The biaxial strain in its plane at which MoSe2 (single layer) reaches a target minimum optical phonon frequency

At which biaxial strain in its plane does the minimum optical phonon frequency of MoSe2 (single layer) come to 156.64 cm⁻¹, within 0.50 cm⁻¹? We determine this with MACE-MPA-0+D3(BJ) in MACE. Calculations are possible at -2, -1, 0, +1 and +2 % and at no intermediate or further settings.

The search begins at 0 %, where the result is 154.12 cm⁻¹. The result falls short of the target, but one run alone does not indicate the direction. A second run at +2 % gives 148.77 cm⁻¹.

Drawing a straight line through the last two results, we expect the target at about -0.9 %. The nearest setting, -1 %, yields 156.67 cm⁻¹. This is close enough to the target of 156.64 cm⁻¹, which ends the search after three runs.